For Cd2Hg2Te3Se (P3m1), the band gap depends on the thickness of a film with (11-20) faces. The search seeks a band gap of 1.64 eV, within 0.05 eV. The calculations use SIESTA with AM05. The crystal structures had been relaxed with PBEsol before these calculations. The possible settings are 4.5, 6.8, 9.1 and 11.3 Å. Values between them were not calculated.

The search starts at 11.3 Å. This gives 1.08 eV.

A result that is too low at an extreme setting leaves settings on one side only. The search therefore continued with 9.1 Å. This run gave 1.34 eV.

The value moved toward the target but did not reach it. So 6.8 Å is tried next. It gives 1.65 eV.

The result lies within the tolerance. No further runs were needed.